The lattice parameter a of TaSn2Se3S3 (P3m1) and the pressure that delivers it

Calculations with LDA, run in GPAW, are used to find the pressure that brings the lattice parameter a of TaSn2Se3S3 (P3m1) to 3.583 Å, allowing 0.001 Å either way. The calculations can only be run at a fixed set of settings, however: 0, 0.5, 1 and 1.5 GPa.

A first calculation at 0 GPa comes out at 3.587 Å. Because pressure usually shortens the lattice parameters, a value that is too high points towards 0.5 GPa. Running that setting yields 3.581 Å. The search ends without a match. The target of 3.583 Å lies between the results for 0 GPa and 0.5 GPa, which are neighbouring settings, but neither comes within the tolerance. The closer of the two is 0.5 GPa, at 3.581 Å, and a straight line between the two results would reach the target at about 0.33 GPa.